Screening crystals that contain scandium by volume per atom

Goal: a volume per atom of 24.3 Å³, within 0.5 Å³, among 10 crystals that contain scandium. Candidates are calculated singly with r2SCAN-L in VASP.

For all candidates, the mean atomic mass is known in advance:

```
candidate          mean atomic mass (u)
Sc2BiSbS4 (C2)                       69
Mg2ScCuS4 (I-42m)                    36
MgSc2O4 (R3m)                        25
LaSc3N4 (P-43m)                      41
CsScSe2 (R-3m)                       84
Sc2CdO4 (R3m)                        38
MgScAg2 (Heusler)                    71
ScNbC2 (R-3m)                        40
Sc3InO (Pm-3m)                       53
ScWO4 (Cmmm)                         49
```

Among crystals that contain scandium, a higher mean atomic mass mostly goes with a larger volume per atom, as earlier results show. The search uses this to pick candidates.

1. We start with LaSc3N4 and obtain 16.1 Å³.
2. Below the target: the next choice is Sc2BiSbS4, with a higher mean atomic mass of 69 u, giving 24.2 Å³.

Sc2BiSbS4 meets the target with 24.2 Å³.